Locating a wanted band gap among crystals of space group Pm-3m that contain oxygen

The search covers 11 crystals of space group Pm-3m that contain oxygen and seeks a band gap of 4.8 eV, within 0.1 eV, using G0W0@PBE in VASP for one candidate after another. A separate method, PBEsol, supplies the relaxed crystal structures used here. The following table lists the mean atomic mass of each candidate, which is already known.

| candidate | mean atomic mass (u) |
|---|---|
| Mg3ZnO4 | 25.3 |
| CaZn3O4 | 37.5 |
| K3BrO | 42.6 |
| K3IO | 52.0 |
| K3AuO | 66.1 |
| BaSr3O4 | 58.0 |
| Ca3ZnO4 | 31.2 |
| MgZn3O4 | 35.6 |
| Li8S3O | 14.0 |
| Li8SO3 | 11.3 |
| Mg3CdO4 | 31.2 |

The search relies on a trend from earlier results for crystals of space group Pm-3m that contain oxygen: where the mean atomic mass is higher, the band gap is mostly smaller. The first result, for K3AuO, is 0.8 eV. The result falls short of the target. The search moves to a lower mean atomic mass and takes Li8SO3 (11.3 u), which gives 5.3 eV. A straight line through the last two results puts the target at a mean atomic mass of about 17.4 u. Among the remaining candidates, Li8S3O comes nearest (14.0 u) and gives 4.8 eV. The crystal therefore fits the target, which ends the search.